We have 14 crystals that contain gallium and want the one whose minimum direct gap is 0.933 eV, within 0.050 eV. Each candidate gets its own B3PW91 calculation in PySCF 2.15.1, one after another. The geometries used here come from an earlier relaxation with PBEsol. The table below gives the mean atomic mass, which we already have for each candidate.

| candidate | mean atomic mass (u) |
|---|---|
| GaInP2 (P3m1) | 61.6 |
| Ga2SbP (P-4m2) | 73.0 |
| GaIn2AsP2 (Imm2) | 72.7 |
| AlGaCu2O4 (P-3m1) | 36.0 |
| GaSb (zinc blende) | 95.7 |
| AlGaIn2P4 (P3m1) | 56.3 |
| GaBSbP (P3m1) | 58.3 |
| GaInN2 (P3m1) | 53.1 |
| Ga4As3P (Amm2) | 66.8 |
| Al3GaSbAs3 (Pmm2) | 62.1 |
| GaAlAs2 (Pmc2_1) | 61.6 |
| AlGaIn2N4 (P3m1) | 47.8 |
| AlGaIn2As4 (P3m1) | 78.3 |
| GaBP2 (P-4m2) | 35.6 |

What guides the choice is a trend in earlier results for crystals that contain gallium: where the mean atomic mass is higher, the minimum direct gap is mostly smaller.

Beginning with GaBSbP, we get a minimum direct gap of 2.043 eV. The value lies above the target. A crystal with a higher mean atomic mass should help, so AlGaIn2As4 (78.3 u) is next, giving 0.938 eV. With that result, close to 0.933 eV, this crystal is the one the search was looking for.